Among 15 crystals of four elements, one with a minimum direct gap of 3.14 eV within 0.10 eV is sought. Each candidate is calculated separately using G0W0@PBE in ABINIT. The crystal structures had been relaxed with PBE before these calculations. Each candidate is listed below with its known mean atomic mass.

```
candidate,structure,mean atomic mass (u)
CsGeI2Br,Pmmm,108
KLiAu2S2,Amm2,84
YBe2N2Cl,P-6m2,28
CaZnCdS3,P3m1,52
BeCd2SeS2,P3m1,63
Li3LaAsP,P3m1,44
NaLaAsI,P4/mmm,91
RbPb2PBr2,P-6m2,115
CaHfSO2,P4/mmm,57
ScAlGaN3,P3m1,31
Li3LaBiP,P3m1,67
Li2H2SO,Pm,11
CsBa2PCl2,P-6m2,85
K2Na2PBr,P4mm,39
CsSnI2Cl,P4/mmm,108
```

Earlier results for crystals of four elements show that those with a higher mean atomic mass mostly have a smaller minimum direct gap. This was used to guide the choice.

The first candidate is NaLaAsI, with a minimum direct gap of 0.26 eV. The value is below the target, and ScAlGaN3, with a lower mean atomic mass of 31 u, is tried next. It gives 3.21 eV. Since the result agrees with 3.14 eV, this crystal is the one that was looked for.